The goal is a transverse strain of 0.8 % for MgZnO2 (P-6m2), with a tolerance of 0.1 %, and the setting we vary is the strain along [1-100] under uniaxial stress. Each run is a PET-OMat-S calculation in UPET 0.3.1. We can only run the calculation at a fixed set of settings, namely -2, -1, +1 and +2 %.

The first run, at +2 %, gives -0.7 %. The current value is too low. It is known that a crystal that is stretched in one direction usually shrinks across it. Following that, the next setting is +1 %, with a result of -0.4 %. A straight line through the last two results hits the target at roughly -3.0 %. The nearest setting to that is -2 %, which gives 0.8 %. That is within the tolerance, so the search ends here, after three runs.